## Screening crystals that contain gallium for a chosen maximum zone-centre phonon frequency without LO shift

We seek a crystal among 13 crystals that contain gallium with a maximum zone-centre phonon frequency without LO shift of 259.53 cm⁻¹, within 10.00 cm⁻¹. The maximum zone-centre phonon frequency without LO shift is computed for one candidate at a time. The calculations use optB88-vdW in CP2K.

The table gives the mean nearest-neighbour distance for each candidate. These values come from earlier calculations.

| candidate | structure | mean nearest-neighbour distance (Å) |
|---|---|---|
| GaAs | zinc blende | 2.50 |
| GaInS2 | P-3m1 | 2.47 |
| GaIn5As6 | P-4m2 | 2.65 |
| GaBN2 | P3m1 | 1.66 |
| GaN | zinc blende | 1.98 |
| GaInSe2 | P6_3mc | 2.61 |
| K2GaInS4 | I-4 | 2.55 |
| Ga2TeSe2 | R3m | 2.68 |
| AlGaBi2 | P3m1 | 2.79 |
| GaBSb2 | P-4m2 | 2.45 |
| GaP | zinc blende | 2.39 |
| GaP | P6_3/mmc | 2.27 |
| AlGa2As2P | I-4m2 | 2.44 |

For crystals that contain gallium, mean nearest-neighbour distances and maximum zone-centre phonon frequencies without LO shift mostly move in opposite directions in earlier results. So a larger mean nearest-neighbour distance points to a lower maximum zone-centre phonon frequency without LO shift. The choice follows this rule. GaInS2 is calculated first. Its maximum zone-centre phonon frequency without LO shift is 315.11 cm⁻¹. The value is too high. We choose K2GaInS4, whose mean nearest-neighbour distance is larger, at 2.55 Å. It returns 346.39 cm⁻¹. K2GaInS4 breaks the rule of thumb. Its result moved away from the target. The mean nearest-neighbour distance does not settle the matter alone. We keep searching. Over target, so larger mean nearest-neighbour distance next. Candidate Ga2TeSe2, mean nearest-neighbour distance 2.68 Å. Result: 224.45 cm⁻¹. The last two results define a straight line. It reaches the target at a mean nearest-neighbour distance of roughly 2.64 Å. The nearest candidate left is GaIn5As6, at 2.65 Å, which gives 253.51 cm⁻¹. The result meets 259.53 cm⁻¹. So this crystal is the answer.